# Identification of a crystal with a given maximum atomic spin moment among crystals of space group Fm-3m

The aim was to identify, among 13 crystals of space group Fm-3m, a crystal whose maximum atomic spin moment equals 2.65 μB to within 0.08 μB. Calculations at the HSE06 level were run with the unnamed plane-wave code for one candidate at a time.

Values of volume per atom from earlier calculations are collected below for all candidates.

```
candidate	volume per atom (Å³)
Sr2TiRuO6	11.9
Ca2ScRuO6	12.2
Ba2AlRuO6	12.2
Ba2TlRuO6	14.3
KBaTi2O6	12.3
MnFe7	13.2
MgMnF6	13.5
Ba2ScRuO6	13.3
Ba2RuBO6	11.2
BaMnF6	21.1
Sr2ScRuO6	12.6
Fe7Ru	13.1
Fe7Cu	12.7
```

Earlier results for crystals of space group Fm-3m show that those with a larger volume per atom mostly have a larger maximum atomic spin moment. This is used to guide the choice of candidates. The first candidate was Ca2ScRuO6, for which a maximum atomic spin moment of 1.82 μB was obtained. The value falls short of the target. Accordingly, Ba2TlRuO6, whose volume per atom is larger at 14.3 Å³, was calculated next and yielded 1.84 μB. A result below the target was obtained, so BaMnF6 was selected, having a larger volume per atom of 21.1 Å³. The calculation gave 2.66 μB. This crystal is therefore the one that was sought, and the search is ended.